**Searching among crystals that contain phosphorus for a chosen mean nearest-neighbour distance**

Which of 10 crystals that contain phosphorus has a mean nearest-neighbour distance of 2.4574 Å, within 0.0100 Å? Calculations with revTPSS in VASP, one candidate at a time, can find out.

The mean atomic mass of every candidate is already known and is listed below.

```
candidate	mean atomic mass (u)
BeBi3PS4 (P-43m)	88.4
Ca2MgP2O8 (R-3m)	22.6
GaIn2Bi2P (I-4m2)	124.7
InP (wurtzite)	72.9
Al4SbAs2P (R3m)	51.3
Al2In2SbAsP2 (Pm)	67.8
WP (WC type)	107.4
In2AsP (P3m1)	83.9
In4BiSbP2 (Pmm2)	106.5
Al3Ga2As3P2 (Imm2)	50.7
```

Among crystals that contain phosphorus, a higher mean atomic mass has mostly gone together with a larger mean nearest-neighbour distance in earlier results, and that pattern guides the search. The first candidate is InP, and its mean nearest-neighbour distance comes out as 2.5613 Å. Since the value is above the target, Al2In2SbAsP2 follows, its mean atomic mass of 67.8 u being lower. It returns 2.4857 Å. Too high, then. Next is Al4SbAs2P, whose mean atomic mass of 51.3 u is lower, and it yields 2.4563 Å. This is the crystal the search was looking for, found after three runs.